Dependence of the mean nearest-neighbour distance of GaAlP2 (P-4m2) on the biaxial strain in the (110) plane

For GaAlP2 (P-4m2), the biaxial strain in the (110) plane is varied until the calculated mean nearest-neighbour distance equals 2.3647 Å within 0.0010 Å. All runs use LDA in VASP. Calculations are available only at the settings 0, +1.2, +2.4 and +3.6 %.

The search begins at 0 %, where the result is 2.3456 Å. At this stage the value was too low. It is known that stretching a crystal usually moves its atoms apart. The search therefore turned to +1.2 %, and the result was 2.3551 Å.

The last two results, joined by a straight line, point to about +2.4 %. Since the nearest available setting is +2.4 %, the next run is made there. It gives 2.3647 Å. Since this value is within the tolerance of the target value, no further runs are needed.